The mean nearest-neighbour distance of Co2NiPtSi4 (Pm) as a function of biaxial strain in the (001) plane: locating the target

The question for Co2NiPtSi4 (Pm) is at which biaxial strain in the (001) plane its mean nearest-neighbour distance reaches 2.2713 Å, within 0.0009 Å. We are answering it with PBEsol calculations in VASP. We can carry out the calculations at -3, -2, -1 and 0 %, and at no other settings.

Starting from 0 %, we get 2.2775 Å.

So far the result is too high. Since stretching a crystal usually moves its atoms apart, we moved to -1 % next, and that gave 2.2714 Å.

This is close enough to the target of 2.2713 Å, and we stop after two runs.